**Looking through crystals that contain gallium for the right band gap**

Among 9 crystals that contain gallium, we looked for a crystal whose band gap came to 1.9 eV, to within 0.1 eV, running MS2 in GPAW 26.7.0 for one candidate at a time. Before any of this, the crystal structures had been relaxed with HSE06. For every candidate the mean atomic mass was on hand from the start, listed in the table below.

```
candidate       structure  mean atomic mass (u)
AlGa2As2P            Imm2                  57.9
GaAs             wurtzite                  72.3
KGaO2                R-3m                  35.2
Ga2CuAgTe2Se2          C2                  90.5
CaMgGaAgSe4           I-4                  69.7
GaBiSeO6             P312                  50.4
Ca2GaAgSe4          I-42m                  71.7
GaBiTeO6             P312                  55.8
Ga3CuAsPTe2    I2_12_12_1                  79.2
```

The choice was guided by earlier results for crystals that contain gallium, where those with a higher mean atomic mass mostly had a smaller band gap. Our first calculation was for Ga3CuAsPTe2 and gave a band gap of 0.4 eV. With the result below the target, we chose GaBiTeO6, which had a lower mean atomic mass at 55.8 u, and got 2.6 eV. Joining the last two results with a straight line, we put the target at a mean atomic mass of roughly 63.2 u. We took AlGa2As2P, the closest one left at 57.9 u, and got 1.6 eV. The search came up empty. What we had computed, together with the rule behind the search, put the wanted mean atomic mass between 55.8 u and 57.9 u. When we went through the candidates not yet tried, none of them had a mean atomic mass in that interval. Our closest result was 1.6 eV, for AlGa2As2P.